Among 9 crystals that contain caesium, which has an effective electron mass of 0.230 mₑ? We accept a deviation of 0.020 mₑ. The effective electron mass comes from PBE+D3(BJ) calculations in VASP, one candidate at a time. Before these calculations, each structure was relaxed with PBEsol.

From earlier calculations, the candidates have these minimum direct gaps:

```
candidate             minimum direct gap (eV)
Cs2AgBiIBr5 (I4mm)                       2.17
Cs2Pb2Br3Cl3 (P-4m2)                     1.74
CsRbCl2 (P4/mmm)                         4.91
CsRbPb2Cl6 (P4/mmm)                      1.95
CsCSN (Pnma)                             4.25
CsRbPb2Br6 (P4/mmm)                      1.51
Cs2S3 (Cmc2_1)                           1.47
CsRbPb2F6 (P4/mmm)                       2.79
CsRbPb2I6 (P4/mmm)                       1.23
```

In crystals that contain caesium, a larger minimum direct gap tends to come with a larger effective electron mass. Earlier results show this, and it steers the next pick.

The first candidate is CsRbPb2Cl6. Its effective electron mass comes out as 0.261 mₑ.

We need to come down, so we choose Cs2Pb2Br3Cl3, whose minimum direct gap is smaller, at 1.74 eV. This gives 0.232 mₑ.

The target was 0.230 mₑ, and this crystal meets it. We stop after two runs.